The strain normal to the plane of Fe4Ni (Fmmm) as a function of biaxial strain in the (001) plane: work so far

The question for Fe4Ni (Fmmm) is at which biaxial strain in the (001) plane its strain normal to the plane reaches -1.56 %, within 0.20 %. We answer it with PBEsol calculations in VASP. The calculations can be done at -2, -1, +1 and +2 % and at no other settings.

A first run at +1 % yields -0.81 %. Our current value was too high. Physics helps here: a crystal that is stretched in a plane usually gets thinner across it. That fixes the side of the next setting, +2 %, and the run there gave -1.63 %. The value is within the tolerance, and we stopped the search at this point, after two runs in total.